## Selecting one of the crystals that contain silicon by its longitudinal speed of sound

This search goes through 13 crystals that contain silicon to find a longitudinal speed of sound of 5.14 km/s within 0.10 km/s. The calculations use MACE-MPA-0 in MACE, one candidate at a time. For each candidate, the volume per atom has been calculated before. These values are summarised in the table that follows.

| candidate | structure | volume per atom (Å³) |
|---|---|---|
| HfWSiGe | Pmmm | 16.42 |
| Nb2MoSi6 | C222 | 14.27 |
| SnSiO4 | P2_12_12 | 9.99 |
| ZrTaSi4 | P2 | 15.28 |
| Si9Ge2Sn | P31m | 22.03 |
| CoPt5Si2Ge | Pm | 14.54 |
| ScGaSi2O7 | C2 | 11.21 |
| Ti3MoSi2 | Fmm2 | 15.02 |
| K2La2Si3O10 | I4/mmm | 11.95 |
| Cu4SiGeS6 | P1 | 18.23 |
| NiPtSiGe | Pmn2_1 | 14.63 |
| Ti7IrSi8 | Pm | 14.50 |
| V2CoNiSi2 | P-4m2 | 13.66 |

The choice of candidates is guided by earlier results for crystals that contain silicon. In these, the longitudinal speed of sound is mostly lower when the volume per atom is larger. The search starts with K2La2Si3O10, which gives 6.66 km/s. Too high a result calls for a larger volume per atom. The candidate ZrTaSi4, at 15.28 Å³, gives 7.01 km/s. The rule of thumb fails for ZrTaSi4, whose result moved away from the target. The volume per atom does not account for everything. Since the value is too high, Cu4SiGeS6 is taken next for its larger volume per atom of 18.23 Å³. The result is 5.19 km/s. The result agrees with the target of 5.14 km/s within the tolerance. This crystal is the one looked for.